The task is to find the pressure at which Pt2SiGe (Pmn2_1) has a lattice parameter a of 3.550 Å, to within 0.006 Å. Calculations with PBE, run in VASP 6.6.1, are used for this. Runs can be carried out at 0, 5, 10 and 20 GPa, and at no other setting.

A first calculation at 0 GPa gives 3.666 Å. The current value is too high, and pressure usually shortens the lattice parameters. Accordingly, 5 GPa is chosen next. It gives 3.634 Å. A straight line through the last two points puts the target near 18.1 GPa. We run at 20 GPa, the nearest available setting, and obtain 3.553 Å. The result lies within the tolerance of the target value, and the search stops after three runs.

The table that follows summarizes every run above, ordered as performed.

```
pressure (GPa)  a (Å)
0               3.666
5               3.634
20              3.553
```